# Tuning of LaAl2Ge2 (P-3m1) toward a target uniaxial stress by means of the strain along [0001] under uniaxial stress

The strain along [0001] under uniaxial stress at which the uniaxial stress of LaAl2Ge2 (P-3m1) reaches -2.049 GPa, within 0.200 GPa, is determined from calculations with r2SCAN in the unnamed code. The set of settings for which runs are possible is limited to -2, -1, +1 and +2 %.

A first run at +2 % gives 1.694 GPa. The last value was found to be too high. This points to the side of -1 %, because more stretching needs more tensile stress, and a value of -0.961 GPa was obtained with that setting. Assuming a linear dependence between the last two points, the target would be reached at about -2.2 %. At -2 %, the nearest setting available, -1.981 GPa is obtained. The target value, -2.049 GPa, is thus reached within the tolerance, and the search was stopped.